Using CP2K and PBE, the effective electron mass is calculated for candidates from a set of 12 crystals of space group P3m1, one at a time, until a value within 0.05 mₑ of 1.19 mₑ is found. The crystal structures were relaxed beforehand with PBEsol.

For each candidate, the minimum direct gap from earlier calculations is as follows.

| candidate | minimum direct gap (eV) |
|---|---|
| AlGaInP3 | 1.1 |
| Al2GaInP4 | 1.2 |
| Y3Sc2InN6 | 1.0 |
| Zn5HgS6 | 1.0 |
| GaInN2 | 0.4 |
| ScGaInN3 | 1.8 |
| LaLu3O6 | 4.2 |
| ZrSi2SnO8 | 3.1 |
| LaYO3 | 4.5 |
| La3ScO6 | 3.5 |
| ScBi3O6 | 1.6 |
| Zn5SnS6 | 0.8 |

Among crystals of space group P3m1, a larger minimum direct gap has mostly gone with a larger effective electron mass in earlier results. The next candidate is chosen on this basis. For LaLu3O6, the first crystal calculated, the effective electron mass comes out as 1.27 mₑ. To lower the result, La3ScO6 is chosen, whose minimum direct gap is smaller (3.5 eV). Its value is 1.30 mₑ. The outcome for La3ScO6 does not follow the rule of thumb, so minimum direct gap cannot be the only relevant quantity. The search continues with the remaining candidates. Since the value exceeds the target, the search moves to a smaller minimum direct gap. ZrSi2SnO8, at 3.1 eV, gives 1.20 mₑ. The result agrees with the target of 1.19 mₑ within the tolerance. This crystal is therefore the one sought, found after three runs.